## A target bulk modulus among crystals of space group R3m that contain sulfur

Which of 11 crystals of space group R3m that contain sulfur has a bulk modulus of 70 GPa, within 2 GPa? We calculated the bulk modulus one candidate at a time with r2SCAN in the unnamed code.

The table below lists the formation energy of each candidate, as known from earlier calculations.

```
candidate,formation energy (eV/atom)
Sn4TeSeS6,-0.438
MgGaInS4,-0.956
Be3CdSeS3,-0.939
NbVCS,-0.862
ZnS,-0.997
Cd3HgTe3S,-0.498
ZnBe3Te2S2,-0.714
Sn4Te3S5,-0.332
ZnBe3SeS3,-1.046
Sn4Se3S5,-0.475
Cu3AgSO,-0.310
```

The choice is guided by earlier results for crystals of space group R3m that contain sulfur, in which a higher formation energy mostly came with a lower bulk modulus. We started with Cu3AgSO, which gives 61 GPa. As this falls short of the target, we moved to Sn4Te3S5, a crystal with a lower formation energy (−0.332 eV/atom), which gives 37 GPa. With Sn4Te3S5 the value moved the wrong way, so the formation energy is not the only factor at work, and we carried on with the remaining candidates. Since the result is too low, we chose Cd3HgTe3S, whose formation energy is lower at −0.498 eV/atom, and obtained 41 GPa. This is too low, so we turned to a crystal with a lower formation energy: ZnBe3Te2S2, whose formation energy is −0.714 eV/atom, gives 70 GPa. The result falls within the tolerance, so this is the crystal the search was looking for.